The strain along [010] under uniaxial stress is adjusted until the mean nearest-neighbour distance of YZnIn (Imma) lies within 0.0010 Å of 3.0066 Å. Each run uses revPBE as implemented in SIESTA 5.4.2. Runs could be carried out at -3, -1.5, 0, +1.5 and +3 % and at no other setting.

At 0 %, the result is 3.0156 Å. Since the value is too high and one run gives no direction, the next run is at −1.5 %. It yields 3.0206 Å. Following a straight line through the two latest results, the target should lie near +2.7 %. The run is made at +3 % and yields 3.0003 Å. Drawing a straight line through the last two points places the target near +1.6 %. At +1.5 %, the nearest setting, the result is 3.0069 Å. The result meets the target of 3.0066 Å within the tolerance. No further run is needed, and the search ends after four runs.